Which of 11 crystals of space group I4/mmm has a formation energy of -1.0619 eV/atom, within 0.0500 eV/atom? We calculate the formation energy with PBE in CP2K 2026.2, one candidate at a time. Each candidate comes with a known mean atomic mass, shown in this table.

```
candidate	mean atomic mass (u)
Y2Al3N5	32.9
HfGa2Co2	87.2
Na4MnTe2Cl2	52.6
MgSc2O4	25.5
ZrH2	31.1
LaRu2Si2	79.4
Ta2W	181.9
In3Sb2P	103.2
SrCo2P2	53.5
Pb5Te4Se	162.5
Al4Pt	60.6
```

To choose the next candidate, we use a trend seen in earlier results for crystals of space group I4/mmm: those with a higher mean atomic mass mostly have a higher formation energy.

Starting with Al4Pt, we get a formation energy of -0.3758 eV/atom.

Since we are above the target, we move to a lower mean atomic mass and try MgSc2O4, with a mean atomic mass of 25.5 u. This gives -2.7768 eV/atom.

A linear estimate gives a mean atomic mass of about 50.6 u for the target. The nearest remaining candidate is Na4MnTe2Cl2 (52.6 u), which gives -1.0453 eV/atom.

This is within the tolerance, so this crystal is the one we were looking for.